We search 14 crystals that contain nitrogen for a crystal whose band gap is 1.97 eV to within 0.20 eV. Each candidate is calculated separately with HSE06, using the unnamed plane-wave code. The structures were not relaxed with the method used for these calculations. They come from an earlier relaxation with PBE.

The mean atomic mass of each candidate is already known and is listed below.

| candidate | structure | mean atomic mass (u) |
|---|---|---|
| GaInAsN | Cm | 68.37 |
| Sc4GaN5 | C2/m | 31.96 |
| GaSb3N4 | P-43m | 61.38 |
| YAl5N6 | C2/m | 25.65 |
| NbN | rock salt | 53.46 |
| In3B2N5 | R3m | 43.61 |
| ZnGeN2 | R3m | 41.51 |
| MgZnSi2N4 | P2_1 | 25.24 |
| VNCl | Cmmm | 33.47 |
| Li3N | P6/mmm | 8.71 |
| ZrTi3CrN5 | I4mm | 35.69 |
| Sr2SiN2Cl2 | C2/m | 43.18 |
| Y3AlN4 | R-3m | 43.72 |
| Al3Ga2BN6 | P3m1 | 26.27 |

We can use a trend from earlier results for crystals that contain nitrogen: those with a higher mean atomic mass mostly show a smaller band gap.

First, VNCl is calculated, with a result of 0.00 eV.

Since the result is below the target, the next candidate should have a lower mean atomic mass. We choose Li3N (8.71 u), which gives 1.96 eV.

With this result inside the tolerance, the search stops here, after two runs.